### Pressure required for a target mean nearest-neighbour distance in Ba (bcc)

Goal: a mean nearest-neighbour distance of 4.064 Å for Ba (bcc), within 0.030 Å, set by pressure. All runs are PBEsol calculations in VASP 6.6.1. Only the following settings are available for runs: 0, 1.5, 3, 4.5 and 6 GPa.

Starting at 4.5 GPa gives 3.777 Å. The current value is too low, and pressure usually brings the atoms closer together. The search therefore moves to 1.5 GPa. The result there is 4.045 Å. The result lies within the tolerance, and no further runs are needed.